# Screening point defects in crystals that contain zinc by defect formation energy

Which of 8 point defects in crystals that contain zinc has a defect formation energy of 2.365 eV, within 0.300 eV? I calculate the defect formation energy with LDA in the unnamed plane-wave code, one candidate at a time. For each candidate, the maximum shift of a host atom is available from earlier calculations:

```
candidate    crystal structure                                                defect  max. shift of a host atom (Å)
Zn3BeCd4Te8                 Pm     Zn-on-Cd antisite (site 2 of 4), cell of 32 atoms                          0.155
ZnHgPd6                  P-6m2            Pd vacancy (site 1 of 2), cell of 23 atoms                          0.102
ZnBe5O6                     Cm            Be vacancy (site 5 of 5), cell of 35 atoms                          0.254
ZnCd3Te4                 P-43m                   Cd-on-Zn antisite, cell of 32 atoms                          0.147
ZnCu2GeSe4                 I-4                          Ge vacancy, cell of 31 atoms                          0.190
MgZn2As2P4               P-42m                          Mg vacancy, cell of 35 atoms                          0.776
ScZnInO4                   R3m                          Sc vacancy, cell of 27 atoms                          0.420
Zn2CdHg2Te5                 Cm  Te vacancy (next to 2 Hg and 2 Zn), cell of 29 atoms                          0.895
```

For point defects in crystals that contain zinc, a larger maximum shift of a host atom has mostly gone with a higher defect formation energy in earlier results, and this guided my choice. My first calculation is for the Be vacancy in ZnBe5O6 and gives 8.721 eV. The result is too high. I move to a smaller maximum shift of a host atom and try the Pd vacancy in ZnHgPd6 (0.102 Å), which gives 1.037 eV. A linear estimate gives a maximum shift of a host atom of about 0.128 Å. The nearest remaining candidate is the Cd-on-Zn antisite in ZnCd3Te4 with 0.147 Å, and its result is 0.030 eV. Contrary to the rule of thumb, the Cd-on-Zn antisite in ZnCd3Te4 took the value further from the target. The maximum shift of a host atom clearly does not decide everything, and I go on. To bring the value up, I pick the Ge vacancy in ZnCu2GeSe4, with a larger maximum shift of a host atom (0.190 Å), and get 2.276 eV. This is the crystal I was looking for.